We want to find which of 10 crystals that contain aluminium has a mean nearest-neighbour distance of 2.593 Å, within 0.020 Å. We calculate the mean nearest-neighbour distance for one candidate at a time with PET-OMat-S in UPET 0.3.1.

The table below lists the known mean atomic mass of each candidate.

| candidate | mean atomic mass (u) |
|---|---|
| YSc2AlN4 (I-4m2) | 32.7 |
| Al6AsP5 (Cm) | 32.6 |
| TaAlW5Mo (R3m) | 152.9 |
| AlGaPN (R3m) | 35.4 |
| Al3Fe4Ni (Cmmm) | 45.4 |
| Al4CuPt (Cmme) | 61.1 |
| Al2PdGe2 (P-3m1) | 61.1 |
| Al2NiCu5 (R-3m) | 53.8 |
| TiAl4Cu (P4/nmm) | 36.6 |
| Mg2AlCuTe4 (I-42m) | 81.2 |

Earlier results for crystals that contain aluminium show that those with a higher mean atomic mass mostly have a larger mean nearest-neighbour distance. I use this to guide the choice.

Our first calculation treats Al3Fe4Ni and gives a mean nearest-neighbour distance of 2.458 Å.

This is below the target, so we pick a crystal with a higher mean atomic mass next: Al4CuPt, with a mean atomic mass of 61.1 u. It gives 2.592 Å.

The result falls within the tolerance, so this is the crystal the search is after.